A crystal with a chosen effective hole mass from among crystals of four elements

We seek, among 9 crystals of four elements, a crystal with an effective hole mass of 0.46 mₑ to within 0.04 mₑ. Each candidate is calculated in turn with r2SCAN, using VASP. Before these calculations were made, the structures had been relaxed with a different method, PBEsol.

For each of the candidates, the minimum direct gap has been determined in previous calculations. The values are as follows.

| candidate | minimum direct gap (eV) |
|---|---|
| YScGaN3 (Imm2) | 2.07 |
| AlGa2InSb4 (Cm) | 0.41 |
| ZrSnPb2O6 (Pmm2) | 3.03 |
| Sr2HfPbO6 (Fm-3m) | 3.25 |
| ZnPbBi2O6 (R3) | 2.24 |
| HfTiN2O (Cm) | 2.07 |
| CdPbTeSe (P3m1) | 1.78 |
| Zn2CdHgS4 (P3m1) | 1.20 |
| SrTiAl2O6 (R32) | 2.18 |

The candidates are chosen with a rule drawn from earlier results for crystals of four elements, in which those with a larger minimum direct gap have mostly shown a larger effective hole mass. We begin with HfTiN2O, for which the calculation gives 0.82 mₑ. Being too high, this points towards a smaller minimum direct gap. The candidate CdPbTeSe, with a minimum direct gap of 1.78 eV, gives 0.52 mₑ. Since the result exceeds the target, we turn to a smaller minimum direct gap and take Zn2CdHgS4, with 1.20 eV, which gives 0.43 mₑ. This meets the target 0.46 mₑ within the tolerance, and the search among the crystals concludes after three runs.